The aim here is to find which of 12 crystals that contain molybdenum has a volume per atom of 15.23 Å³ within 0.30 Å³, calculating the volume per atom with PBE in VASP for one candidate at a time. The following table gives the known mean atomic mass of each candidate.

```
candidate,mean atomic mass (u)
NiMo2P (C2/m),70.39
VMoN2 (P6_3/mmc),43.73
Zr3MoSi4 (Pm),60.25
Ni5W6Mo4 (P4_2/mnm),118.69
AgMo (Pmma),101.91
ZrMoGe2 (R-3m),83.11
WMoTeO9 (P3m1),45.95
CoIrW5Mo (Pmm2),158.29
CrMoB4 (R-3m),31.86
TaCo3Ru3Mo (Pm),94.61
ZrHfTi2Mo2N6 (Pm),53.45
TaMo7 (P2/m),106.57
```

The choice of candidates was guided by a trend seen earlier for crystals that contain molybdenum: where the mean atomic mass is higher, the volume per atom is mostly larger as well.

The first candidate is VMoN2, whose volume per atom comes out as 9.34 Å³.

As the result falls short of the target, Ni5W6Mo4, with a higher mean atomic mass of 118.69 u, is calculated next and gives 14.20 Å³.

Since the result lies below the target, the next candidate has a higher mean atomic mass. It is CoIrW5Mo, at 158.29 u, and it gives 15.35 Å³.

This crystal meets the target within the tolerance and ends the search.